Task: among 11 crystals that contain tin, find one with a maximum zone-centre phonon frequency without LO shift of 376.51 cm⁻¹ (tolerance 20.00 cm⁻¹). Method: LDA, in SIESTA, one candidate per run.

Already available for all candidates is the mean atomic mass:

| candidate | mean atomic mass (u) |
|---|---|
| Si2GeSn (R3m) | 62 |
| TaSnSe4 (P2/m) | 103 |
| Cs2SnI5Br (I4mm) | 122 |
| Si6SnPb (R3m) | 62 |
| PtSn2S6 (P-3m1) | 69 |
| MoSnSe2S2 (P-6m2) | 73 |
| Sn2SbI (P-6m2) | 122 |
| MgSnN2 (P3m1) | 43 |
| Zn3CuSn2 (Pmm2) | 83 |
| SnO2 (P4_2/mnm) | 50 |
| CuAuSn2 (Pmma) | 124 |

Earlier results for crystals that contain tin show that those with a higher mean atomic mass mostly have a lower maximum zone-centre phonon frequency without LO shift. This guides the choice among the candidates. For Si6SnPb, the first candidate, the maximum zone-centre phonon frequency without LO shift is 450.09 cm⁻¹. Too high. Next candidate, higher in mean atomic mass: MoSnSe2S2 (73 u), with 363.10 cm⁻¹. This crystal is the one sought, and the search ends.